**A target band gap among crystals that contain gallium**

Goal: among 13 crystals that contain gallium, one with a band gap of 1.219 eV, within 0.100 eV. The band gap is calculated per candidate with LDA in the unnamed plane-wave code.

For each candidate the mean nearest-neighbour distance is already known from previous calculations, as shown below.

| candidate | mean nearest-neighbour distance (Å) |
|---|---|
| AlGa3P4 (P-43m) | 2.339 |
| AlGa2Sb3 (P3m1) | 2.624 |
| GaAlN2 (Cmmm) | 1.876 |
| ZnGa2SiO6 (I4/m) | 1.786 |
| Ga3AsP2 (P3m1) | 2.347 |
| GaBi (R-3m) | 3.158 |
| GaAgO2 (P3m1) | 1.913 |
| ScAl2GaO6 (R3) | 1.882 |
| GaInN2 (P-3m1) | 2.049 |
| Ga2BSb3 (Cc) | 2.378 |
| Ga2IN (P-6m2) | 2.371 |
| GaBiTeSe2 (R3m) | 2.766 |
| Sc3GaN4 (Cmmm) | 2.162 |

The search is guided by earlier results for crystals that contain gallium: where the mean nearest-neighbour distance is larger, the band gap is mostly smaller. We start with AlGa2Sb3 and obtain a band gap of 0.200 eV. This is too low, so the next candidate has a smaller mean nearest-neighbour distance: AlGa3P4, with 2.339 Å. It gives 1.418 eV. A straight line through the last two results puts the target at a mean nearest-neighbour distance of about 2.386 Å. Of those left, Ga2BSb3 comes nearest (2.378 Å), and it gives 0.366 eV. We need a higher value and therefore a smaller mean nearest-neighbour distance. The next candidate, Ga3AsP2 (2.347 Å), yields 1.209 eV. This is the crystal the search was looking for.